Target for this search: a transverse speed of sound of 3.0 km/s, within 0.1 km/s, among 9 crystals that contain zirconium. The candidates are calculated one by one with PBEsol in VASP. Earlier calculations provide the mean nearest-neighbour distance for every candidate, as given in the following table.

| candidate | structure | mean nearest-neighbour distance (Å) |
|---|---|---|
| ZrGeO4 | P-42_1m | 1.9357 |
| ZrHf2C3 | I4/mmm | 2.3003 |
| ZrHfNi4Si4 | Cmmm | 2.3686 |
| Zr2NiAg | P4/mmm | 2.7872 |
| ZrB | rock salt | 2.4321 |
| Ba2ZrTiO6 | P4/mmm | 2.1798 |
| Zr4CN3 | C2/m | 2.2832 |
| PbZrO3 | cubic perovskite | 2.2431 |
| ZrNiGe | half-Heusler | 2.5205 |

Previous results for crystals that contain zirconium point to an opposing tendency, namely that a larger mean nearest-neighbour distance mostly accompanies a lower transverse speed of sound. This informs the choice.

1. The search began with ZrHf2C3. Its transverse speed of sound came out as 4.1 km/s.
2. Too high. Following the rule of thumb, ZrNiGe was chosen next for its larger mean nearest-neighbour distance of 2.5205 Å, and it gave 3.4 km/s.
3. As the value is too high, the search moved to a larger mean nearest-neighbour distance, choosing Zr2NiAg (2.7872 Å). The calculation gave 2.0 km/s.

After three runs, no crystal meeting the condition has been found. The results and the search rule together place the mean nearest-neighbour distance of the wanted crystal between 2.5205 Å and 2.7872 Å, a range that no remaining candidate occupies. Nearest to the target of 3.0 km/s was ZrNiGe, with 3.4 km/s.